Here's a search for the strain along [010] under uniaxial stress at which CdAg2SiSe2S2 (C2) has a uniaxial stress of 0.477 GPa (tolerance 0.050 GPa). All runs are PET-OMat-S, done in UPET. We can only run at -1.6, -0.8, +0.8 and +1.6 %, which means the closest match among those is the best we can report.

At +0.8 %, the first calculation comes out at 0.251 GPa. The current value is too low, and more stretching needs more tensile stress. That makes +1.6 % the sensible next step. It gave 0.511 GPa. Good enough, as it's inside the tolerance, and the search ends there.